Search among crystals that contain aluminium for a target minimum direct gap

Aim: among 14 crystals that contain aluminium, find one with a minimum direct gap of 0.87 eV (tolerance 0.10 eV). Each candidate is calculated in turn with RPBE, using Quantum ESPRESSO 7.5. All crystal structures had first been relaxed with PBE.

Candidates with their known mean atomic mass:

```
candidate          mean atomic mass (u)
AlBiO3 (R32)                       56.8
AlGa2P3 (P3m1)                     43.2
AlGaO3 (R32)                       28.9
Sc2AlInN4 (P-4m2)                  36.0
AlInO3 (R32)                       38.0
AlGa2Sb3 (P3m1)                    88.6
AlGa2As3 (P3m1)                    65.2
ScAlO3 (R32)                       24.0
Al2GaAs2P (I-4m2)                  50.8
VAlSn2O8 (I-4)                     36.9
ScAl5N6 (R32)                      22.0
Al2SbAs (R3m)                      62.7
AlBSbAs (P3m1)                     58.6
AlGa2N3 (P3m1)                     34.7
```

Earlier results for crystals that contain aluminium show that those with a higher mean atomic mass mostly have a smaller minimum direct gap. Used this to choose the next candidate.

For ScAl5N6, taken first, the calculated minimum direct gap is 2.88 eV. Going to a higher mean atomic mass because the value is too high: AlBiO3, mean atomic mass 56.8 u, result 1.36 eV. Linear estimate from the last two results: target near a mean atomic mass of 68.0 u. Closest remaining candidate is AlGa2As3 (65.2 u). Result: 0.67 eV. The last two results, joined by a straight line, meet the target at a mean atomic mass of about 62.8 u. Of the remaining crystals, Al2SbAs (62.7 u) is closest. It gives 0.44 eV. Al2SbAs breaks the rule of thumb, moving away from the target. So the mean atomic mass does not settle the matter by itself. Carrying on. Since the last result is too low, tried AlBSbAs (a lower mean atomic mass, 58.6 u) and got 0.84 eV. This crystal meets the target of 0.87 eV. Search ended after five runs.